## Finding the strain along [0001] under uniaxial stress that gives CuAgBr2 (R3m) a target band gap

Target: a band gap of 2.077 eV for CuAgBr2 (R3m), within 0.004 eV. Setting varied: strain along [0001] under uniaxial stress. Each run is calculated with GFN1-xTB in tblite. Runs are available only at the following settings: 0, +0.75, +1.5 and +2.25 %.

At 0 %, the first run yields 2.131 eV. With the first run at an end of the range and its value too high, only one direction is left to explore. The workflow continues with +0.75 %: 2.106 eV.

From the last two runs, a linear estimate places the target at about +1.62 %. At +1.5 %, the nearest setting available, the result is 2.079 eV. The target of 2.077 eV is met within the tolerance after three runs.